This search covers 9 crystals with the fluorite structure that contain oxygen. The target is a density of 7.7 g/cm³, within 0.2 g/cm³. r2SCAN calculations in VASP are run for one candidate at a time. The known mean atomic mass of each candidate is given in the following table.

| candidate | mean atomic mass (u) |
|---|---|
| HfO2 | 70.2 |
| ZrO2 | 41.1 |
| EuO2 | 61.3 |
| PbO2 | 79.7 |
| SiO2 | 20.0 |
| CuO2 | 31.8 |
| CrO2 | 28.0 |
| TiO2 | 26.6 |
| SnO2 | 50.2 |

The choice of candidates follows a trend seen in earlier results for crystals with the fluorite structure that contain oxygen. In these, a higher mean atomic mass usually comes with a higher density.

The first candidate is SiO2. Its density comes out as 4.3 g/cm³.

This is too low. A crystal with a higher mean atomic mass is next: SnO2, with 50.2 u. It gives 7.7 g/cm³.

This matches the target of 7.7 g/cm³ within the tolerance. It is the crystal that was sought.